### Determination of the share of S replaced by P at which CdPb4SeS4 (Cm) attains a target distance to the site's neighbours

The share of S replaced by P at which the distance to the site's neighbours of CdPb4SeS4 (Cm) reaches 2.8965 Å, within 0.0040 Å, was sought by calculations at the PBEsol level with VASP 6.6.1. Calculations can be performed only at the following settings: 0, 8.33, 12.5 and 25 %.

A first calculation was made at 12.5 %, yielding 2.8309 Å.

The first value lies below the target. To establish which way to proceed, a second run was carried out at 25 %. The result was 2.8252 Å.

Since the change moved the result away from the target, the setting was taken to the other side, to 8.33 %. It yielded 2.8322 Å.

Although the change was in the right direction, it was insufficient. A run at 0 %, further on, yielded 2.8955 Å.

This lies within the tolerance, and the search is ended.